Lattice parameter a of CdSnS2 (P4mm) as a function of pressure

At what pressure does the lattice parameter a of CdSnS2 (P4mm) come to 4.9831 Å, within 0.0020 Å? To answer this, we carried out rev-vdW-DF2 calculations with VASP. Runs could be performed only at 0, 0.5, 1 and 1.5 GPa.

At 0 GPa, the first calculation yields 5.0300 Å. At this point the value is too high. It is known that pressure usually shortens the lattice parameters. Following this, we chose 0.5 GPa, which gives 5.0158 Å. The linear estimate based on the last two runs is about 1.65 GPa. At 1.5 GPa, the nearest setting available, the result is 4.9819 Å. This value is close enough to the target of 4.9831 Å, and no further runs are needed.